The task is to find, among 9 crystals of space group P4mm, a crystal with a Sommerfeld coefficient of 5.182 mJ/(K²·mol of atoms), give or take 0.100 mJ/(K²·mol of atoms). Calculations with PBEsol+DMFT, carried out in w2dynamics 1.1.5 on the bands of Quantum ESPRESSO 7.5, are made for one candidate after another. It should be kept in mind that the geometries come from a prior relaxation with PBEsol. The calculations assume a paramagnet at 600 K.

Earlier calculations give the quasiparticle mass enhancement of each candidate, and these values are listed in the table below.

```
candidate      mass enhancement
HfTiRu3                     1.2
TaAlCoPt                    1.3
TaAlCoIr                    1.2
TaAlCoRu                    1.3
AlGaCo2Cu2Ru2               1.6
GaCoCuRu                    1.7
HfTiCu3                     1.2
HfTiAg3                     1.4
BaTiSe3                     1.1
```

Earlier results for crystals of space group P4mm show that those with a larger quasiparticle mass enhancement mostly have a larger Sommerfeld coefficient as well. This trend guides the choice of which candidate to try next.

The first candidate is TaAlCoPt, and its Sommerfeld coefficient comes out as 1.692 mJ/(K²·mol of atoms). The result falls short of the target. We therefore choose AlGaCo2Cu2Ru2, with its larger quasiparticle mass enhancement of 1.6, and the calculation gives 5.186 mJ/(K²·mol of atoms). This crystal is therefore the one the search was looking for.